# Adjustment of share of Cd replaced by Zn to a target lattice parameter c in CdTe (wurtzite)

The target is a lattice parameter c of 7.4489 Å for CdTe (wurtzite), with a tolerance of 0.0200 Å. The share of Cd replaced by Zn is varied between runs, each calculated with PBEsol in the unnamed plane-wave code. At settings other than 0, 12.5, 50, 75 and 100 %, no runs could be done.

A first run is made at 0 %. It gives 7.5157 Å.
The first run was made at one end of the available range of settings, and its value was too high. Only settings on one side therefore remain, and the next run, at 12.5 %, gives 7.4553 Å.
The result therefore agrees with the target of 7.4489 Å within the tolerance, and no further run is needed.